Our goal is a mean nearest-neighbour distance of 2.387 Å, within 0.040 Å, among 14 crystals that contain calcium. We compute the mean nearest-neighbour distance of one candidate after another with SevenNet-0 in SevenNet 0.13.0.

Our starting point is the mean atomic mass of each candidate, listed below.

```
candidate,structure,mean atomic mass (u)
Ba4CaO5,I4/mmm,66.94
Ca8BiSb3O2,Amm2,66.21
Ca2SiO4,P6_3mc,24.61
Ca3AsPO8,R3m,27.24
Ca2ZrHfO6,I4/m,44.59
CaPd2As2,I4/mmm,80.55
Ca6SiGeO2,Imm2,37.32
CaTe3,P4/mmm,105.72
CaHfAl2O6,Pmma,36.85
CaZn2SbN,Pmmm,61.32
CaCuAuSn2,P-1,107.60
BaCaRu2O6,P4/mmm,47.55
Ca2PbF6,P-3m1,44.59
CaHClO,P6_3mc,23.13
```

Among crystals that contain calcium, a higher mean atomic mass mostly goes with a larger mean nearest-neighbour distance, according to earlier results. This guides our next pick.

We start with Ca2ZrHfO6, whose mean nearest-neighbour distance comes out at 2.159 Å. The result falls short, so we pick CaZn2SbN, whose mean atomic mass is higher at 61.32 u. We obtain 2.359 Å. With this crystal the search is complete after two runs, since it is the one we are looking for.